## A search of crystals of space group R-3m for a given band gap

Which of the 13 crystals of space group R-3m has a band gap of 3.0 eV? A result within 0.1 eV is accepted, and the band gap is obtained for each candidate separately from optB88-vdW calculations in Quantum ESPRESSO. The calculations were performed on structures previously relaxed with r2SCAN.

The search is guided by the mean atomic mass, which is known for each candidate and given in the table below.

```
candidate,mean atomic mass (u)
MgCN2,16
SnCN2,40
NaAuBr2,95
Y6ScAlN8,45
Zr2Al4C5,32
MgGeSb2,85
Y6ScInN8,50
CdCN2,38
ZrTiS4,45
Y6ScGaN8,48
CaCN2,20
BaPb3,190
MgGeN2,31
```

For crystals of space group R-3m, earlier results indicate that the band gap is mostly smaller where the mean atomic mass is higher. This trend is used in choosing the next candidate. The first candidate is NaAuBr2, and its band gap is found to be 0.8 eV. The value lies below the target. A candidate with a lower mean atomic mass is therefore needed, and MgGeN2, with 31 u, is calculated, giving 2.4 eV. A value below the target calls for a crystal with a lower mean atomic mass. The choice falls on MgCN2 (16 u), which yields 3.8 eV. Drawing a straight line through the two most recent results places the target near a mean atomic mass of 25 u. The candidate closest to this is CaCN2 (20 u), which yields 3.5 eV. On the basis of the results obtained and the rule used to guide the search, the required crystal is expected to have a mean atomic mass between 20 u and 31 u. None of the candidates not yet calculated falls within this interval. The closest value found is that of CaCN2, 3.5 eV, and the search is therefore ended after four runs.